Among 16 films that contain chlorine, which has an electron affinity of 4.348 eV, within 0.100 eV? We calculate the electron affinity for one candidate after another with PBEsol in VASP.

From earlier calculations, the candidates have the following band gap:

| candidate | crystal structure | film | band gap (eV) |
|---|---|---|---|
| CsClO3(11-20) | R3m | 6.3 Å | 5.424 |
| MgCdAsCl(11-20) | P3m1 | 4.4 Å | 1.343 |
| SiGe2Cl(001) | – | 10 Å, H-capped, Cl at the surface | 0.659 |
| Cd2AsCl(11-20) | R3m | 8.8 Å | 0.854 |
| Mg2AsCl(11-20) | R3m | 4.4 Å | 1.645 |
| CsLi2Cl3(110) | Cmcm | 14.6 Å | 5.349 |
| Cs2HfCl6(111) | Fm-3m | 17.8 Å | 4.168 |
| NaAgBrCl(11-20) | R3m | 8.1 Å | 2.341 |
| YH2Cl(11-20) | P6/mmm | 7.6 Å | 1.614 |
| LaCl3(0001) | P6_3/m | 10.8 Å | 3.882 |
| Cd2PCl(11-20) | P3m1 | 6.4 Å | 1.165 |
| Sr2MgH5Cl(10-10) | – | 9 Å, Cl at the surface | 2.104 |
| Mg2PCl(11-20) | P-6m2 | 6.7 Å | 1.581 |
| Ca2SbCl(11-20) | P3m1 | 6.9 Å | 1.010 |
| Rb2TiCl6(111) | Fm-3m | 22.8 Å | 2.143 |
| NaAgCl2(001) | – | 11 Å, Na at the surface | 1.680 |

For films that contain chlorine, earlier results indicate that the electron affinity is mostly smaller where the band gap is larger. The choice of candidates follows this trend.

For Mg2PCl(11-20), the first candidate, the calculation gives 3.344 eV.

The result falls short of the target. We therefore choose SiGe2Cl(001), whose band gap is smaller (0.659 eV), and obtain 5.127 eV.

A linear estimate based on the last two runs points to a band gap of about 1.062 eV. Ca2SbCl(11-20), at 1.010 eV, is the nearest remaining choice and gives 2.879 eV.

A straight line through the last two results puts the target at a band gap of about 0.781 eV. Of the remaining candidates, Cd2AsCl(11-20) comes nearest (0.854 eV). It gives 4.367 eV.

The condition is satisfied, and the search is complete after four runs.